# Screening of crystals of three elements for a chosen value of the transverse speed of sound

Using Quantum ESPRESSO at the LDA level, I search 10 crystals of three elements for a transverse speed of sound of 4.878 km/s, with a tolerance of 0.100 km/s, calculating one candidate at a time.

The mean nearest-neighbour distance of each candidate is known from earlier calculations and is listed in the table below.

| candidate | mean nearest-neighbour distance (Å) |
|---|---|
| Hf2CN (P4/mmm) | 2.2597 |
| HfTi2C3 (I4/mmm) | 2.1219 |
| Mg3ZnO4 (R-3m) | 2.0810 |
| HfAlCu2 (Heusler) | 2.6271 |
| ZrGeO4 (I-4m2) | 1.9156 |
| ScZr2B6 (R-3m) | 2.0312 |
| NaAgCl2 (P4/mmm) | 2.6932 |
| TaInNi2 (Heusler) | 2.6135 |
| PtIrSi (half-Heusler) | 2.4189 |
| SrPb3S4 (Pm-3m) | 2.9268 |

For crystals of three elements, earlier results indicate that the transverse speed of sound is mostly lower where the mean nearest-neighbour distance is larger. This guides my choice.

For the first candidate, ScZr2B6, the calculation gives 6.622 km/s.

With the result above the target, I move to PtIrSi, whose mean nearest-neighbour distance of 2.4189 Å is larger. The calculation gives 2.536 km/s.

A straight line through the last two results puts the target at a mean nearest-neighbour distance of about 2.1967 Å. Of the remaining candidates, Hf2CN (2.2597 Å) comes closest and gives 3.959 km/s.

A linear estimate from the last two points gives a mean nearest-neighbour distance of about 2.1569 Å. I therefore calculate HfTi2C3, with 2.1219 Å the closest remaining, and get 4.853 km/s.

This crystal matches the target of 4.878 km/s within the tolerance, so it is the one I was looking for. The search took four runs.